The task: find the number of layers at which SnSeS (P3m1) has a minimum direct gap of 1.661 eV, within 0.030 eV. We use r2SCAN+rVV10 in VASP 6.6.1 for each run. Before these calculations, the structures had been relaxed with PBE+D3(BJ). Pick from 1, 2, 3 and 4 layers. Those are the only settings we can run.

We start at 3 layers. The result is 1.307 eV. The result is too low. To see which way to go, we need a second run. At 2 layers we get 1.477 eV.

Right direction, not far enough. We continue to 1 layer and get 1.671 eV. The search ends here, after three runs, since this result meets the target within the tolerance.